**Worked example: searching crystals of space group P-3m1 that contain antimony for a given density of states near the Fermi level**

Suppose a density of states near the Fermi level of 0.60 states/eV per atom is required, within 0.01 states/eV per atom. Which of 9 crystals of space group P-3m1 that contain antimony provides it? We calculate candidates one at a time, using VASP with r2SCAN. Structural relaxation was not part of these runs: it had been done before with PBEsol. We start from the mean atomic mass, which is known for all candidates:

```json
[
  {"candidate": "AlIn2Sb3", "mean atomic mass (u)": 103.65},
  {"candidate": "NbPb2SbTe6", "mean atomic mass (u)": 139.47},
  {"candidate": "LuMn2Sb2", "mean atomic mass (u)": 105.67},
  {"candidate": "SrMn2Sb2", "mean atomic mass (u)": 88.20},
  {"candidate": "YMn2Sb2", "mean atomic mass (u)": 88.46},
  {"candidate": "SrZn2Sb2", "mean atomic mass (u)": 92.38},
  {"candidate": "CuAuSb2", "mean atomic mass (u)": 126.01},
  {"candidate": "ScMn2Sb2", "mean atomic mass (u)": 79.67},
  {"candidate": "CaMn2Sb2", "mean atomic mass (u)": 78.69}
]
```

Here we rely on earlier results for crystals of space group P-3m1 that contain antimony, in which a higher mean atomic mass mostly goes together with a lower density of states near the Fermi level.

Starting with SrMn2Sb2, the calculation gives a density of states near the Fermi level of 0.57 states/eV per atom. As the value falls short of the target, the next candidate should have a lower mean atomic mass. This is ScMn2Sb2, at 79.67 u, which gives 0.61 states/eV per atom. Since this crystal meets the target, the search is complete after two runs.